The task is to pick, from 12 crystals that contain tantalum, the one whose formation energy is -0.693 eV/atom within 0.050 eV/atom. We work through the candidates one by one, using PBEsol in CP2K 2026.2.

Before we start, it helps to look at the volume per atom of each candidate, which is known from earlier calculations.

```
candidate    structure  volume per atom (Å³)
TiTaNb2Al8          Cm                 16.00
Ta6CN2            C2/m                 13.29
Ta2CN             P3m1                 13.21
Ta2Te5          I4/mmm                 49.77
Ta2Se5          I4/mmm                 39.02
TaGe2B            P3m1                 17.05
TiTaSi4           F222                 14.21
TaWSi3Ge          P4mm                 14.40
Ta2NbC3           Immm                 10.92
TaMo          I4_1/amd                 16.43
Ba3SrTaNbO9       P3m1                 15.57
Ta2VC3           P-3m1                 10.20
```

A useful pattern from earlier results: among crystals that contain tantalum, a larger volume per atom mostly comes with a higher formation energy. We will use this as a guide.

1. Starting with TaGe2B, we get a formation energy of 0.301 eV/atom.
2. To bring the value down toward the target, we try Ta2VC3, with a smaller volume per atom of 10.20 Å³. The result is -0.646 eV/atom.

This crystal matches the target closely enough, and the search is complete.